# Search over pressure for a target band gap of HfO2 (P2_1/c)

For HfO2 (P2_1/c), the pressure is sought at which the band gap equals 3.952 eV to within 0.002 eV. The runs were made in SIESTA 5.4.2 with PBE. Calculations can be carried out only at the following settings: 0, 2.5, 5 and 7.5 GPa.

A first run was made at 0 GPa, giving 3.949 eV. Since the first run, at an extreme setting, gave a value that was too low, the settings on one side only are left. The next run is made with 2.5 GPa, giving 3.953 eV. As the target is reached within the tolerance, the search is stopped. Two runs were made in all. By interpolation between the runs, a value of exactly 3.952 eV is expected at about 1.88 GPa.